Using r2SCAN in the unnamed plane-wave code, we look for a crystal with a density of states near the Fermi level of 0.21 states/eV per atom, within 0.03 states/eV per atom, among 10 crystals that contain iridium. The candidates are calculated one by one. Before these calculations, all structures were relaxed with PBEsol. Each candidate comes with a known mean atomic mass, shown in this table.

```
candidate    structure  mean atomic mass (u)
Pt7Ir             Cmmm                   195
RhIrO4            Cmmm                    60
IrMo3            Pm-3n                   120
Sr2IrO4         I4/mmm                    62
IrMo             P-3m1                   144
CoNiIrSi6         Imm2                    53
AlCdIr4B4         C2/m                    95
Ir3Si       Cu3Au type                   151
Al4NiIr2Ru        R-3m                    82
MnCoIr            Imma                   102
```

For crystals that contain iridium, a higher mean atomic mass mostly goes with a higher density of states near the Fermi level, according to earlier results. This helps us decide which candidate to try. Starting with Pt7Ir, we get a density of states near the Fermi level of 1.57 states/eV per atom. We need a lower result, which points to a lower mean atomic mass. CoNiIrSi6, with 53 u, gives 0.23 states/eV per atom. We are within the tolerance now, so the search stops here with this crystal after two runs.